## Searching for a wanted minimum direct gap across crystals of three elements

Here we search among 8 crystals of three elements for a minimum direct gap of 4.366 eV. A result within 0.100 eV counts as a match. We calculate the candidates one after another with PBE in CP2K.

Before we begin, it helps to look at the volume per atom of each candidate. The values come from earlier calculations and are shown below.

| candidate | structure | volume per atom (Å³) |
|---|---|---|
| La3LuO6 | Cm | 16.1 |
| Cs2PbCl6 | Fm-3m | 35.2 |
| TiSi3O8 | R3m | 19.0 |
| ZnCd3S4 | P-43m | 24.8 |
| Y3GaO6 | R3 | 13.5 |
| NaLaO2 | I4_1/amd | 16.8 |
| Pb5Te4Se | I4/mmm | 34.4 |
| YAlO3 | Imma | 10.4 |

Let us use what is already known about crystals of three elements. For these crystals, earlier results show that a larger volume per atom mostly comes with a smaller minimum direct gap, and this helps us decide which candidate to try.

1. To begin, we calculate NaLaO2 and obtain a minimum direct gap of 3.068 eV.
2. Too low. So the next pick has a smaller volume per atom. YAlO3, with 10.4 Å³, gives 4.395 eV.

We can stop here: this crystal meets the target of 4.366 eV.